This entry records a search for the share of Si replaced by Sn at which SiC (zinc blende) has a density of 5.8 g/cm³, to within 0.1 g/cm³. All runs use MACE-MPA-0+D3(BJ) in MACE. Calculations could be carried out only at the following settings: 0, 25, 50, 75 and 100 %.

At 100 %, the result was 6.9 g/cm³. Because the first run was made at the extreme setting and its result was too high, the search can proceed in one direction only. The run at 50 % followed and gave 5.5 g/cm³.

With the target between the values at 50 % and 100 %, the intermediate setting 75 % was tried. It gave 6.2 g/cm³. No available setting gives a result within the tolerance. The two settings on either side of the target of 5.8 g/cm³ are 50 % and 75 %, and the closer of them is 50 %, which gave 5.5 g/cm³. Linear interpolation between their results indicates a setting of about 61 %.